The aim here is to find the strain along [111] under uniaxial stress at which AlP (zinc blende) has a volume per atom of 20.47 Å³, to within 0.02 Å³, using PBEsol in VASP 6.6.1. The calculations are limited to a fixed set of settings, namely 0, +1.2, +2.4 and +3.6 %.

At +3.6 %, the starting point, the result is 20.90 Å³. So far the value is too high. Since stretching a crystal usually gives it more volume, the next run moves to the side that this points to, with +1.2 %, and gives 20.61 Å³.

From a linear estimate based on the last two runs, the target lies at about 0.0 %. Running at 0 %, the nearest available setting, yields 20.47 Å³. Since this lies within the tolerance, no further runs are needed.